Goal: find the pressure at which the mean nearest-neighbour distance of YAlInN3 (Imm2) reaches 2.165 Å, within 0.002 Å. Calculations with r2SCAN in GPAW answer this. Calculations are available at 0, 4, 8 and 16 GPa and at no other settings.

The first run, at 0 GPa, gives 2.177 Å.

Pressure usually brings the atoms closer together. With the current value too high, that points to 4 GPa, which gives 2.165 Å. The search ends with this run, as the result lies within the tolerance.